Which of the crystals of space group P-4m2 has the wanted volume per atom

Among 15 crystals of space group P-4m2, we search for a volume per atom of 18.0 Å³, with a tolerance of 1.0 Å³. The volume per atom is calculated for one candidate after another, with PET-OMAD-S in UPET. Below is the known mean atomic mass for each candidate.

```
candidate     mean atomic mass (u)
CdZnS2                        60.5
AlBN2                         16.5
Pb2TeSe                      155.2
ZnCdSe2                       83.9
La3YAl8                       60.1
TiTaC2                        63.2
InBP2                         46.9
YTaO4                         55.6
AlBP2                         24.9
YAlN2                         36.0
SnPb2C                       136.3
Cs2Pb2Br3Cl3                 102.6
Be2TeS                        44.4
Zn2TeS                        72.6
GaBP2                         35.6
```

I used a trend from earlier results for crystals of space group P-4m2. In these, a higher mean atomic mass mostly comes with a larger volume per atom.

The search begins with GaBP2. Its volume per atom is 15.4 Å³. The value is too low, so the next crystal needs a higher mean atomic mass. We try InBP2 (46.9 u) and get 17.5 Å³. This result is within the tolerance, so the search is over. This is the crystal we wanted.